We are looking for a crystal with an effective electron mass of 1.05 mₑ, give or take 0.03 mₑ, among 12 crystals that contain sulfur. Each candidate is calculated in turn with rVV10, using the unnamed plane-wave code.

For each candidate, the minimum direct gap from previous calculations is listed below.

| candidate | minimum direct gap (eV) |
|---|---|
| Ge2SeS (Amm2) | 0.883 |
| ScGeSb3S7 (P3m1) | 0.693 |
| PtSnS4 (P-3m1) | 1.241 |
| ZrHfS4 (P-3m1) | 1.410 |
| GeBi2Sb2S7 (P3m1) | 0.465 |
| Sc2GeTe2S2 (R3m) | 0.818 |
| CS2 (rutile) | 2.659 |
| GeSnBi4S8 (C2/m) | 0.582 |
| BiSbS3 (C2/m) | 0.621 |
| H12C20S (P-1) | 0.803 |
| In2SiS3 (P-1) | 1.736 |
| V2Pd3S8 (P-3m1) | 1.257 |

Previous results suggest that, for crystals that contain sulfur, the effective electron mass is mostly larger where the minimum direct gap is larger. Candidates are picked with this in mind. First up is GeBi2Sb2S7, which gives 0.22 mₑ. Too low. Moving to a larger minimum direct gap, we try In2SiS3 (1.736 eV), which gives 0.42 mₑ. As the result is below the target, the next candidate should have a larger minimum direct gap. CS2, at 2.659 eV, comes out at 1.04 mₑ. With 1.04 mₑ for CS2, the target of 1.05 mₑ is met, and the search ends after three runs.